We sought, among 12 crystals that contain aluminium, a crystal with a volume per atom of 18.6 Å³ to within 0.6 Å³. Candidates were calculated one after another with r2SCAN using VASP. The candidates and their previously known mean atomic mass are as follows.

\begin{tabular}{lrr}
\hline
candidate & structure & mean atomic mass (u) \\
\hline
AlNi3 & Cu3Au type & 50.77 \\
Al2Sn & I4/mmm & 57.56 \\
YAlInN3 & Imm2 & 45.45 \\
AlGaBiAs & I2\_12\_12\_1 & 95.15 \\
LaAlGe & P4/nmm & 79.51 \\
TmAl3 & Cu3Au type & 62.47 \\
LaTa2AlSe8 & C2 & 96.63 \\
TiAlCoCu & P4mm & 49.33 \\
Al5InAs3P3 & Cm & 47.28 \\
Al4Sb2AsP & Pm & 57.17 \\
Al5Sb2P3 & Cm & 47.14 \\
Y3AlF12 & Im-3m & 32.60 \\
\hline
\end{tabular}

For crystals that contain aluminium, earlier results indicate that the volume per atom is mostly larger where the mean atomic mass is higher. The search made use of this relation.

We began with YAlInN3, for which the volume per atom is 12.0 Å³.

The value lies below the target. The next candidate, TmAl3, has a higher mean atomic mass of 62.47 u and gives 18.5 Å³.

This agrees with the target of 18.6 Å³ within the tolerance, so this crystal is the one sought, identified after two runs.